### Search over pressure for a chosen density of states near the Fermi level of CaHf2W2S6 (P4/mmm)

The question is at which pressure the density of states near the Fermi level of CaHf2W2S6 (P4/mmm) reaches 0.32 states/eV per atom, within 0.01 states/eV per atom. This is answered by calculations with PBEsol in VASP. It should be kept in mind that calculations are possible at 0, 5, 10 and 15 GPa and at no other settings.

The initial run was done at 15 GPa and yields 0.41 states/eV per atom.

A result that is too high at the edge of the range leaves only one direction open. Accordingly, 5 GPa was chosen next, giving 0.34 states/eV per atom.

From a straight line through the two most recent results, the target should be met near 2.1 GPa. The run was made at 0 GPa, the nearest possible setting, giving 0.32 states/eV per atom.

This falls within the tolerance, so the search is complete after three runs.